Tuning ScVSbP (P6_3mc) to a set volume per atom through the pressure

Question: at which pressure does the volume per atom of ScVSbP (P6_3mc) reach 16.74 Å³, within 0.10 Å³? Calculations with PBE in CP2K answer it. Runs are available only at 0, 5, 10, 15 and 20 GPa.

Starting at 0 GPa gives 18.79 Å³.

So far the value is too high. The search moves to 10 GPa because pressure lowers the volume per atom. Result: 17.31 Å³.

A linear estimate from the last two runs puts the target at about 13.9 GPa. The next run is at 15 GPa, the nearest setting. Result: 16.76 Å³.

This is within the tolerance. The search ends.